For MoTeSe (R3m), at which biaxial strain in the (0001) plane does the volume per atom come to 22.5 Å³ within 0.1 Å³? This is settled by PET-OMat-S+D3(BJ) calculations in UPET. We can run at -1, 0, +1 and +2 % and at no other settings.

A first calculation at 0 % comes out at 21.8 Å³. Because stretching a crystal usually gives it more volume, and the current value is too low, +2 % is the setting to try next. It gives 22.5 Å³. Inside the tolerance, so no further runs are needed. Two runs in all.